Aim of these runs: find the biaxial strain in the (111) plane at which the minimum direct gap of Cs2AgSbCl6 (Fm-3m) comes to 3.31 eV within 0.01 eV. Method: GLLB-SC, program: GPAW. Before these calculations I had relaxed all crystal structures with r2SCAN. My calculations are restricted to 0, +1.2, +2.4 and +3.6 %, so the answer has to come from those runs.

Run 1, at 0 %, gives 3.37 eV. My first run was at one end of the range of settings, and its value came out too high. That leaves only settings on one side, so I ran +1.2 % next. It gives 3.33 eV. The step went the right way but fell short. At +2.4 %, further on, I get 3.31 eV. Close enough to 3.31 eV. I stop the search after three runs.

I list the runs above again in the table, in the order in which they were made.

| strain (%) | minimum direct gap (eV) |
|---|---|
| 0 | 3.37 |
| 1.2 | 3.33 |
| 2.4 | 3.31 |